Choosing the pressure for a set minimum direct gap in Y2Br3N (Ibam)

The question is which pressure brings the minimum direct gap of Y2Br3N (Ibam) to 2.879 eV within 0.007 eV. It is answered by runs with PBEsol in CP2K. Before these calculations, all crystal structures had been relaxed with r2SCAN. Runs are possible only at 0, 1.5, 3 and 4.5 GPa.

The search begins at 0 GPa, which gives 2.803 eV. The first run used an end setting. Its result is too low. So the remaining candidates all lie on one side. The run at 3 GPa comes next. It yields 2.891 eV. Since the target falls between the values at 0 GPa and 3 GPa, a run at 1.5 GPa follows. It gives 2.857 eV. The target 2.879 eV is bracketed by two neighbouring settings, 1.5 GPa and 3 GPa. Both results lie outside the tolerance. So no setting is found. The closest is 3 GPa, which gives 2.891 eV. Linear interpolation suggests about 2.5 GPa.